# The volume per atom of VW2MoS8 (Pmm2) as a function of biaxial strain in the (010) plane

Calculations with GFN1-xTB, run in tblite, are used to locate the biaxial strain in the (010) plane at which the volume per atom of VW2MoS8 (Pmm2) comes to 16.906 Å³, with a tolerance of 0.040 Å³. Calculations are available at -1.5, -0.75, 0, +0.75 and +1.5 % and at no other settings.

The first run, at 0 %, gives 16.679 Å³. The value so far is too low. Since stretching a crystal usually gives it more volume, the next setting is +1.5 %, which gives 17.114 Å³. The linear estimate from the last two runs is about +0.78 %, and the nearest available setting, +0.75 %, yields 16.897 Å³. With this result inside the tolerance, the search stops here, having taken three runs.